To find the shear strain between [110] and [001] giving ZnTe (zinc blende) a band gap of 1.268 eV (tolerance 0.007 eV), a series of MS-B86bl calculations was run in VASP. Settings other than 0, +1.2, +2.4 and +3.6 % cannot be run.

The first run, at +1.2 %, gives 1.315 eV. As the value is too high and one run gives no direction, a second calculation is performed at +2.4 %, with the result 1.268 eV. This is within the tolerance, and the search ends.